### Screening crystals that contain sulfur by minimum direct gap

Which of 12 crystals that contain sulfur has a minimum direct gap of 1.195 eV, within 0.100 eV? The minimum direct gap is calculated with PBEsol+D3(BJ) in SIESTA 5.4.2, one candidate at a time. Below, the known mean atomic mass of each candidate is listed:

```
candidate          mean atomic mass (u)
Cd2HgS3 (P3m1)                    86.93
CdS (zinc blende)                 72.23
Mg4CdTeS4 (R3m)                   46.55
Mg2SeS (P3m1)                     39.91
Li2S (rutile)                     15.31
Na3LiS4 (P3m1)                    25.52
SrBiS2F (P4/nmm)                  75.94
CdS (wurtzite)                    72.23
CsAg3S2 (C2/m)                    86.77
MgCdS2O8 (Amm2)                   27.40
Li8S3O (Pm-3m)                    13.97
MgCdS2 (P3m1)                     50.21
```

Earlier results for crystals that contain sulfur show that those with a higher mean atomic mass mostly have a smaller minimum direct gap, and this guides the choice. As a first candidate, Mg2SeS gives 2.700 eV. The result is too high, so the search moves to a higher mean atomic mass. For CdS (zinc blende), with 72.23 u, the value is 1.263 eV. The search among the candidates therefore ends with this crystal, whose result lies within the tolerance.